The question is at which pressure the lattice parameter c of Ti2InN (P6_3/mmc) reaches 13.8253 Å, within 0.0100 Å. Calculations with PBEsol in VASP answer it. The permitted settings are 0, 3, 6, 9 and 12 GPa. Runs at other settings are not possible.

At 0 GPa the result is 13.8903 Å. The value so far is too high. It is known that pressure usually shortens the lattice parameters. The next setting is chosen on the side this points to. That setting is 3 GPa. It gives 13.8213 Å. This value counts as a match for the target of 13.8253 Å. The search ends here. The exact target of 13.8253 Å corresponds to roughly 2.83 GPa. This follows from interpolation between the runs.